Finding the share of S replaced by Se that gives BaS (rock salt) the wanted Young's modulus

The question was at which share of S replaced by Se the Young's modulus of BaS (rock salt) comes to 58.6 GPa, within 0.4 GPa. I answered it by calculations with PBE in SIESTA 5.4.2. Only the settings 0, 25, 50, 75 and 100 % can be run, and no values in between.

A first run at 100 % gave a value of 54.7 GPa. 50 % was tried next, because the first run, made at the end of the range of settings, gave a value that was too low and left candidates on one side only. It gave 58.6 GPa. With this result the target is met within the tolerance, after two runs.